# The density of states near the Fermi level of crystals of four elements: a screening

Among 14 crystals of four elements, we look for one that reaches a density of states near the Fermi level of 0.13 states/eV per atom, within 0.02 states/eV per atom, calculating each candidate with PW91 in VASP 6.6.1. For every candidate, we already know the mean atomic mass, listed here:

| candidate | structure | mean atomic mass (u) |
|---|---|---|
| Al4NiRhRu2 | R-3m | 59 |
| HfTi3Si2Ge2 | Pm | 65 |
| ZrHfVO6 | P3m1 | 46 |
| Na2TaZnO4 | P-6m2 | 45 |
| HfTiMoN3 | P3m1 | 61 |
| VMo2Si5Ge | I4mm | 51 |
| TaWSi3Ge | Amm2 | 87 |
| HfTiRuN3 | P3m1 | 62 |
| LaAgBiSb | P4/nmm | 144 |
| KAgMo2C2 | P-6m2 | 60 |
| LaPdBiSb | P4/nmm | 144 |
| HfTaWC | P-6m2 | 139 |
| NiCuAgSn | F-43m | 87 |
| Al2InAsN4 | P-42m | 37 |

To choose among the candidates, the search uses what earlier results show for crystals of four elements, namely that a higher mean atomic mass mostly comes with a higher density of states near the Fermi level.

Starting with HfTi3Si2Ge2, we find a density of states near the Fermi level of 0.31 states/eV per atom.

Too high, so we pick a crystal with a lower mean atomic mass, namely Al2InAsN4 at 37 u. It yields 0.11 states/eV per atom.

With this result, the search has found the crystal it needs.